Which of these 11 films with (110) faces reaches an electron affinity of 2.4 eV within 0.1 eV? Running them in turn with TPSS in VASP 6.6.1. Relaxation was done separately, with PBEsol. Each candidate already has a calculated band gap. The values are below.

```
candidate	crystal structure	film	band gap (eV)
In2TeS(110)	Pmn2_1	7.8 Å	0.867
ScAlGaN3(110)	I4mm	8.6 Å	1.681
MgO(110)	–	12 Å, Mg at the surface	2.342
CdSe(110)	zinc blende	12.9 Å	1.367
YN(110)	rock salt	6.9 Å	1.040
Pb2SeS(110)	P4/mmm	9.0 Å	0.706
Si3Ge2(110)	C2/m	7.7 Å, H-capped	1.544
Mg3ZnO4(110)	–	12 Å, Zn at the surface	1.466
AlSb(110)	zinc blende	10.9 Å	0.514
LiCl(110)	rock salt	14.3 Å	5.485
In2Se3(110)	Imm2	11.6 Å	1.371
```

Earlier results on films with (110) faces: as the band gap rises, the electron affinity mostly falls. A larger band gap usually means a smaller electron affinity. This guides which candidate to try.

Began with In2Se3(110), which gives 4.6 eV. Too high. Next comes MgO(110), whose band gap is larger at 2.342 eV. Its result is 2.2 eV. From the last two results, a straight line points to a band gap of about 2.261 eV. Ran ScAlGaN3(110) (1.681 eV): 2.4 eV. That matches the target of 2.4 eV. This is the crystal we looked for.